# Finding the number of layers at which GeSe (Pnma) attains a chosen electron affinity

At what number of layers does GeSe (Pnma) reach an electron affinity of 3.130 eV, within 0.020 eV? I addressed this with a series of PBE0@PBE calculations in GPAW. Before these calculations, I had relaxed all structures with rev-vdW-DF2. Calculations can be carried out only at the following settings: 1, 2, 3 and 4 layers.

The first run, at 4 layers, gave 3.235 eV.

Starting from an extreme setting gave a value that was too high. With every remaining setting on one side, 2 layers was tried next, and the result was 3.013 eV.

Because the target lies between what I obtained at 2 layers and at 4 layers, the intermediate setting 3 layers came next, giving 3.128 eV.

The result agrees with the target within the tolerance, and the search was complete after three runs.

The runs discussed so far are summarised below, in the order in which I made them.

```json
[
  {"layers": 4, "electron affinity (eV)": 3.235},
  {"layers": 2, "electron affinity (eV)": 3.013},
  {"layers": 3, "electron affinity (eV)": 3.128}
]
```